The question is which share of Mg replaced by Cd brings the bulk modulus of MgO (rock salt) to 157.13 GPa, within 1.00 GPa. Calculations with PBEsol in VASP 6.6.1 answer it. The available settings are 0, 25, 50, 75 and 100 %. No others can be run.

At 25 %, the first result is 154.58 GPa. This undershoots the target. A second setting, 50 %, tests the direction. The result is 150.54 GPa. A straight line through the last two results points to roughly 9 %. The next run uses 0 %, the nearest setting. It yields 161.31 GPa. No available setting hits 157.13 GPa within the tolerance. The target lies between the results for 0 % and 25 %. The closest is 25 %, with 154.58 GPa. Interpolating linearly between 0 % and 25 % gives about 16 %.